### Which shear strain between [110] and [001] gives AlP (zinc blende) the minimum direct gap we want?

Using TM in VASP, I look for the shear strain between [110] and [001] at which the minimum direct gap of AlP (zinc blende) equals 3.44 eV, within 0.02 eV. Runs are available at 0, +1.5, +3 and +4.5 % and at no other setting.

I begin with 0 %, which yields 3.63 eV.

Because the first setting was already the last one available in its direction, a value that is too high leaves me with one side to search. I pick +3 % and obtain 3.43 eV. The result lies within the tolerance, so I am done after two runs.